We want to find, among 12 crystals that contain boron, one with a formation energy of -0.240 eV/atom, give or take 0.050 eV/atom. I calculate the formation energy with PET-MAD-S 1.6+D3(BJ) in UPET for one candidate after the other.

Earlier calculations give the volume per atom for every candidate, as follows:

| candidate | structure | volume per atom (Å³) |
|---|---|---|
| Al2B3As2P3 | Cm | 15.3 |
| AlB5PN5 | Cm | 11.6 |
| GaB5PN5 | Cm | 12.0 |
| Al4B4Sb3AsN4 | P-6m2 | 17.7 |
| InB5PN5 | Cm | 12.6 |
| B2PN | P-4m2 | 8.5 |
| ScAl3B2N6 | P1 | 9.1 |
| Al2B4SbN5 | Amm2 | 13.3 |
| Al10GaBN12 | P1 | 10.0 |
| AlGa2BN4 | Amm2 | 9.6 |
| AlBPN | P3m1 | 11.3 |
| B4PN3 | P-6m2 | 11.4 |

In earlier results for crystals that contain boron, the ones with a larger volume per atom were mostly also the ones with a higher formation energy, and that guided the order of the search.

The first calculation, for AlB5PN5, gave -1.026 eV/atom. The result lies below the target. The next candidate was Al2B3As2P3, with a larger volume per atom of 15.3 Å³, and it gave -0.250 eV/atom. Since that is close enough to -0.240 eV/atom, this crystal is the one the search was meant to find, and the search ends after two runs.